This search determines the strain along a shortest lattice vector under uniaxial stress that brings the film height of BiSb5Te6Se3 (single layer) to 7.130 Å (tolerance 0.004 Å). Each run is a PBEsol calculation in VASP. Runs are available only at -1.5, -0.75, 0, +0.75 and +1.5 %.

A first calculation at 0 % yields 7.107 Å. Too low, but one run gives no direction. A second run at +1.5 % yields 7.065 Å. A linear estimate from the last two runs puts the target near -0.82 %. The closest setting available is -0.75 %, and it yields 7.129 Å. The value falls inside the tolerance, and the search ends here.